Which of 8 crystals of the NiAs type has a maximum zone-centre phonon frequency without LO shift of 137.07 cm⁻¹, to within 8.00 cm⁻¹? To find out, the maximum zone-centre phonon frequency without LO shift is calculated for one candidate at a time with LDA in GPAW 26.7.0.

Earlier calculations already give the mean nearest-neighbour distance of each candidate, as the table below shows.

```
candidate  mean nearest-neighbour distance (Å)
PdGe                                     2.535
CoBi                                     2.610
AlP                                      2.500
CoTe                                     2.548
NbS                                      2.482
RhSn                                     2.644
GeSn                                     2.842
CoSb                                     2.526
```

Among crystals of the NiAs type, a larger mean nearest-neighbour distance has usually gone together with a lower maximum zone-centre phonon frequency without LO shift. That pattern steers the search.

For CoSb, the first crystal calculated, the maximum zone-centre phonon frequency without LO shift is 289.48 cm⁻¹. To bring the value down, the next choice has a larger mean nearest-neighbour distance: RhSn, at 2.644 Å, giving 213.80 cm⁻¹. The last result is too high. Going to a larger mean nearest-neighbour distance means GeSn, with 2.842 Å, and its result is 139.36 cm⁻¹. That settles it: this is the crystal that meets the target of 137.07 cm⁻¹.